We calculate the bulk modulus of 11 crystals of three elements with PET-OMAD-S in UPET, one candidate at a time, until one comes within 8.0 GPa of 56.3 GPa. The table below lists the mean nearest-neighbour distance of each candidate, taken from earlier calculations.

| candidate | structure | mean nearest-neighbour distance (Å) |
|---|---|---|
| MoSiC2 | R3m | 1.9209 |
| RbKCl2 | P4/mmm | 3.2047 |
| Rb2HgO2 | I4/mmm | 2.2759 |
| Hf4TaC5 | R-3m | 2.2756 |
| Mg3PbS4 | Pm-3m | 2.7126 |
| Ca3MgS4 | Pm-3m | 2.7690 |
| Pt4Si3Ge | Pmc2_1 | 2.4319 |
| Li2AlRh | F-43m | 2.5689 |
| InAgI2 | I4/mcm | 3.0032 |
| Ga3AsP2 | Imm2 | 2.3671 |
| Cu2AuSn | Ama2 | 2.6106 |

The search draws on a trend seen in earlier results for crystals of three elements: a larger mean nearest-neighbour distance mostly comes with a lower bulk modulus. For RbKCl2, the first candidate, we get 16.6 GPa. That is too low, so we move to a crystal with a smaller mean nearest-neighbour distance: InAgI2, at 3.0032 Å. It gives 22.3 GPa. Too low, so we pick a candidate with a smaller mean nearest-neighbour distance. Ca3MgS4 has 2.7690 Å and gives 61.3 GPa. This is the crystal we were looking for, and the search ends here.